Using the unnamed code with rVV10, we search for the pressure at which the volume per atom of H4C9N2O (C2/m) comes to 8.02 Å³ within 0.08 Å³. Runs are only possible at the following settings: 0, 2, 4 and 6 GPa.

We start at 0 GPa, which gives 9.59 Å³. It is well established that pressure lowers the volume per atom. With the current value too high, the sensible next choice is 4 GPa, and it yields 8.39 Å³. From a linear estimate based on the last two runs, the target lies at about 5.2 GPa. Running at 6 GPa, the nearest available setting, yields 8.06 Å³. This meets the tolerance, and the search ends here, having taken three runs in total.